For SiO2 (rutile), the thickness of a film with (001) faces giving an electron affinity of 4.28 eV within 0.02 eV is located by calculations with PBE in VASP. Runs can be performed at 4, 8.1, 12.1 and 16.2 Å, and at no other setting.

At 4 Å, the first run yields 5.08 eV.

The first run used the extreme setting at one end of the available range, and its value was already too high. Only settings on one side of it could therefore bring the value down, and the next run used 12.1 Å, which gave 4.29 eV. This meets the target within the tolerance. In total, two runs were needed.